I used mBEEF in VASP to find which of 11 crystals that contain zinc reaches a formation energy of −1.228 eV/atom. The tolerance was 0.070 eV/atom, and each run covered one candidate. From earlier calculations we have the mean nearest-neighbour distance for each candidate:

<table>
<tr><th>candidate</th><th>mean nearest-neighbour distance (Å)</th></tr>
<tr><td>Zn2Al3 (P-3m1)</td><td>2.576</td></tr>
<tr><td>CdZnS2 (I-42d)</td><td>2.405</td></tr>
<tr><td>ZnGeSbP (I2_12_12_1)</td><td>2.447</td></tr>
<tr><td>ZnGeSb2 (I-42d)</td><td>2.640</td></tr>
<tr><td>HfZnCu2Se4 (I-4)</td><td>2.452</td></tr>
<tr><td>ZnSiO3 (R3c)</td><td>1.818</td></tr>
<tr><td>ZnBeS2 (I-42d)</td><td>2.176</td></tr>
<tr><td>ZnAl2Te4 (P-42m)</td><td>2.642</td></tr>
<tr><td>ZnGeO3 (R3c)</td><td>1.889</td></tr>
<tr><td>MgZnSi2Sb2As2 (C2)</td><td>2.479</td></tr>
<tr><td>ZnGeP2 (I-42d)</td><td>2.338</td></tr>
</table>

Earlier results for crystals that contain zinc show that those with a larger mean nearest-neighbour distance mostly have a higher formation energy. I used that to choose among the candidates.

I started with Zn2Al3, which gives 0.140 eV/atom. That is too high. So the next candidate has a smaller mean nearest-neighbour distance: ZnBeS2, at 2.176 Å. It gives −1.028 eV/atom. Too high, so I picked ZnGeO3, whose mean nearest-neighbour distance is smaller at 1.889 Å. Its result is −1.676 eV/atom. The short answer is that the search found nothing. In total it took three runs. Based on what we computed and on the search rule, the mean nearest-neighbour distance we need lies between 1.889 Å and 2.176 Å. I went through the candidates we had not tried yet. None of them has a mean nearest-neighbour distance in that range. The best we got was −1.028 eV/atom, for ZnBeS2.